Which of the crystals of 5 elements has the wanted band gap

Which crystal, of 11 crystals of 5 elements, reaches a band gap of 2.4 eV, within 0.1 eV? Candidates are calculated singly with r2SCAN in the unnamed plane-wave code.

From earlier calculations, the mean nearest-neighbour distance is known for every candidate:

| candidate | structure | mean nearest-neighbour distance (Å) |
|---|---|---|
| NaCdAgSiS4 | I-4 | 2.31 |
| Sc3ZnGaCdO8 | R3m | 2.04 |
| AlGaCd2As2S2 | Pm | 2.41 |
| BaCaGaRuO6 | F-43m | 2.12 |
| BaSrZrNbO6 | Pmmm | 2.21 |
| BaSrZrTiO6 | Pmm2 | 2.11 |
| Zr2Ti2NbWN6 | P3m1 | 2.18 |
| LiLaZrTiO6 | P2/m | 2.09 |
| Sr2CaMgCu4P4 | C2/m | 2.55 |
| TaW2MoCN3 | P3m1 | 2.16 |
| YAlGaInO6 | R3 | 1.97 |

The choice is guided by earlier results for crystals of 5 elements: where the mean nearest-neighbour distance is larger, the band gap is mostly smaller.

BaSrZrNbO6 comes first. Its band gap is 0.0 eV.

The result falls short of the target, so a crystal with a smaller mean nearest-neighbour distance follows. YAlGaInO6, with 1.97 Å, gives 3.5 eV.

By a straight line through the two latest results, the target lies near a mean nearest-neighbour distance of 2.05 Å. Sc3ZnGaCdO8, at 2.04 Å, is nearest and gives 3.3 eV.

The last result is too high. A larger mean nearest-neighbour distance points to TaW2MoCN3 (2.16 Å), which gives 0.0 eV.

The last two results, joined by a straight line, reach the target at a mean nearest-neighbour distance of about 2.07 Å. Of those left, LiLaZrTiO6 (2.09 Å) is closest. It gives 2.4 eV.

That matches 2.4 eV within the tolerance. The search stops after five runs.